Runs with SOGGA11 in VASP were made to find the strain along [100] under uniaxial stress at which AgGaS2 (I-42d) had a minimum direct gap of 1.414 eV, within 0.005 eV. The set of settings at which runs could be made was restricted to 0, +1, +2 and +3 %.

A first calculation was made at 0 %. The result was 1.223 eV. A value that was too low came from the first run, which had used the setting at the end of the range. The search therefore continued with +1 % on the only side left, and this run gave 1.413 eV. This was within the tolerance of the target, and the search ended after two runs.